The question is which of 12 crystals of space group I-42d that contain sulfur has a band gap of 2.58 eV, within 0.10 eV. The band gap is calculated with PBEsol in FLEUR, one candidate at a time. Before the calculations, the structures were relaxed with r2SCAN.

The candidates are listed below together with their known mean atomic masses.

<table>
<tr><th>candidate</th><th>mean atomic mass (u)</th></tr>
<tr><td>LiYS2</td><td>40.0</td></tr>
<tr><td>LiAlS2</td><td>24.5</td></tr>
<tr><td>InAgS2</td><td>71.7</td></tr>
<tr><td>InAuS2</td><td>94.0</td></tr>
<tr><td>AgGaS2</td><td>60.4</td></tr>
<tr><td>GeS2</td><td>45.6</td></tr>
<tr><td>TlAgS2</td><td>94.1</td></tr>
<tr><td>ZnBeS2</td><td>34.6</td></tr>
<tr><td>GaAuS2</td><td>82.7</td></tr>
<tr><td>Ga2SiS</td><td>49.9</td></tr>
<tr><td>MgZnS2</td><td>38.5</td></tr>
<tr><td>CuInS2</td><td>60.6</td></tr>
</table>

Earlier results for crystals of space group I-42d that contain sulfur show that those with a higher mean atomic mass mostly have a smaller band gap, and this trend guided the choice.

Starting with TlAgS2, the calculation gives a band gap of 0.00 eV. As the value is below the target, Ga2SiS is chosen next for its lower mean atomic mass of 49.9 u, and it gives 1.31 eV. Since the value falls short of the target, the next candidate is LiAlS2, whose mean atomic mass is lower at 24.5 u. Its result is 3.43 eV. From the last two results, a linear estimate points to a mean atomic mass of about 34.7 u. Among the crystals not yet calculated, ZnBeS2 lies nearest, at 34.6 u, and gives 3.01 eV. The straight line connecting the two most recent results reaches the target at a mean atomic mass of about 44.9 u, so GeS2, with 45.6 u, is calculated next. It gives 2.52 eV. Its result meets the target of 2.58 eV within the tolerance, which identifies it as the crystal sought.